At which share of Al replaced by Ga does the band gap of AlSb (wurtzite) come to 1.392 eV, within 0.020 eV? I answered this with calculations using PBE0 in VASP. All calculations used structures that had previously been relaxed with PBE. Only 0, 25, 50, 75 and 100 % can be used as settings.

At 75 %, the first calculation yields 1.334 eV. The first result lies below the target. To find out which way to go, I made a second run at 25 % and obtained 1.770 eV. With the target between the values at 25 % and 75 %, I chose 50 %, which lies between these settings, and obtained 1.429 eV. The neighbouring settings 50 % and 75 % give results on either side of the target of 1.392 eV, and no setting between them is available. Neither result lies within the tolerance. The closest is 50 %, with 1.429 eV, and a straight line through both results meets the target near 60 %.